## Setting the pressure to reach a chosen minimum direct gap in HC2 (P2_1/c)

The aim is to find the pressure that gives HC2 (P2_1/c) a minimum direct gap of 2.349 eV, to within 0.008 eV. We run calculations with rVV10 in the unnamed plane-wave code to find it. The runs are limited to 0, 1, 2 and 3 GPa.

The first run is at 0 GPa. It gives 2.427 eV. The search started at one end of the range, and the result was too high. That leaves only the settings on one side. I chose 2 GPa for the next run. The result was 2.303 eV. A straight line through the last two runs reaches the target at about 1.3 GPa. The nearest setting we can use is 1 GPa. It gives 2.349 eV. This result is within the tolerance. The search took three runs in total.